GeBi2Te4 (single layer): finding the strain along the line at right angles to a shortest lattice vector under uniaxial stress that gives the wanted band gap

Goal: a band gap of 1.352 eV for GeBi2Te4 (single layer), within 0.004 eV, by adjusting the strain along the line at right angles to a shortest lattice vector under uniaxial stress. Calculations: HSE06@PBE, GPAW. Before these calculations, the structures had been relaxed with PBE. Runs are possible at -1.6, 0, +0.8 and +1.6 % and at no other settings.

I began with 0 % and got 1.386 eV.

Too high so far. With only one point the direction is unclear, so the second run is at −1.6 %, giving 1.388 eV.

This went the wrong way, and the next run is at +1.6 % instead, with 1.305 eV.

The target lies between the results at 0 % and +1.6 %, so I tried +0.8 %, in between. It gives 1.350 eV.

That is close enough to 1.352 eV, so I ended the search here.

Interpolated between runs, 1.352 eV falls at roughly +0.756 %.